Among 11 single layers, which one has an effective electron mass of 0.32 mₑ to within 0.02 mₑ? I find out by calculating candidates one by one with LDA (VWN), in FLEUR. Before these calculations I relaxed the crystal structures with a different method, PBE+D3(BJ).

Earlier calculations give the following values of minimum direct gap for the candidates.

```
candidate  minimum direct gap (eV)
CaClF                        3.591
MoS2                         1.784
In2TeSe                      1.010
ZrSe2                        1.022
Bi2TeSe2                     1.180
SnS2                         1.663
ZrNCl                        2.077
Sb2S3                        0.968
PtS2                         1.839
WS2                          1.905
MgI2                         3.894
```

I choose candidates with the help of earlier results for single layers: in these, the minimum direct gap and the effective electron mass mostly rise together, so a larger minimum direct gap points to a larger effective electron mass.

1. The first candidate is MoS2, and its effective electron mass comes out as 0.46 mₑ.
2. Since the result lies above the target, I choose a candidate with a smaller minimum direct gap. It is ZrSe2 (1.022 eV), and the result is 0.32 mₑ.

This is the crystal I was looking for.